The question is at which biaxial strain in the (0001) plane the minimum direct gap of W2Mo2TeSe7 (P3m1) reaches 1.194 eV, within 0.020 eV. Calculations with GFN1-xTB in tblite 0.8.0 answer it. Calculations are available only at 0, +1, +2 and +3 %, so the answer must be chosen from these settings.

The search begins at 0 % with a value of 1.381 eV. The value from the first run, made at a limiting setting, exceeds the target. The search therefore continues on the only side left, where +1 % gives 1.329 eV. From a linear estimate based on the last two runs, the target should lie near +3.6 %. The run at +3 %, the nearest available setting, gives 1.147 eV. The runs at +1 % and +3 % fall on either side of the target. A run at +2 %, lying between the two, gives 1.234 eV. The target of 1.194 eV falls between the results for the neighbouring settings +2 % and +3 %, yet both miss it by more than the tolerance. The nearest result is 1.234 eV for +2 %. Linear interpolation places the target at about +2.5 %.